### Al2GeSe (I-42d): adjusting biaxial strain in the (001) plane to reach a given density

We looked for the biaxial strain in the (001) plane that brings the density of Al2GeSe (I-42d) to 3.56 g/cm³ (tolerance 0.01 g/cm³), calculating with r2SCAN in the unnamed code. Calculations can only be run at the following settings: 0, +1, +2 and +3 %.

A first calculation at 0 % yields 3.60 g/cm³. At this stage the value is too high. Given that stretching a crystal usually lowers its density, the next setting is +2 %, at 3.53 g/cm³.

Drawing a straight line through the last two results suggests about +1.1 %. The nearest setting we can use is +1 %, giving 3.56 g/cm³. That meets the tolerance, and the search finishes after three runs.